For Ga2BP3 (Cc) we ask which share of P replaced by Sb gives a formation energy of -0.3942 eV/atom within 0.0200 eV/atom. The answer comes from a series of PET-MAD-S 1.6 calculations carried out in UPET. The available settings are 0, 33.3, 50, 83.3 and 100 %, and no others can be used for a run.

At 100 %, the starting point, the result is 0.0092 eV/atom. With the first run at one end of the range giving too high a value, the search can only continue toward the other end. The next step is 83.3 %, which yields -0.0023 eV/atom. The direction was right, the step too short. At 33.3 %, further on, the result is -0.1815 eV/atom. Right direction, not yet far enough. Going on to 0 % gives -0.3975 eV/atom. Since this lies within the tolerance, we stop here.

The following table summarises the runs discussed so far, from first to last.

```json
[
  {"share replaced (%)": 100, "formation energy (eV/atom)": 0.0092},
  {"share replaced (%)": 83.3, "formation energy (eV/atom)": -0.0023},
  {"share replaced (%)": 33.3, "formation energy (eV/atom)": -0.1815},
  {"share replaced (%)": 0, "formation energy (eV/atom)": -0.3975}
]
```